### Ti2WMoSi4 (Pm): the biaxial strain in the (001) plane required for a given volume per atom

The question was at which biaxial strain in the (001) plane the volume per atom of Ti2WMoSi4 (Pm) reaches 14.920 Å³, within 0.020 Å³. It was answered by calculations with PBE in VASP. Only 0, +1, +2 and +3 % are available as settings for these runs.

First, a run at 0 % was made, giving 14.584 Å³. So far the value is too low. The next setting, +2 %, was picked on the side indicated by the fact that stretching a crystal usually gives it more volume, and it gave 14.908 Å³. With this result the target of 14.920 Å³ is reached within the tolerance, and the search was ended after two runs.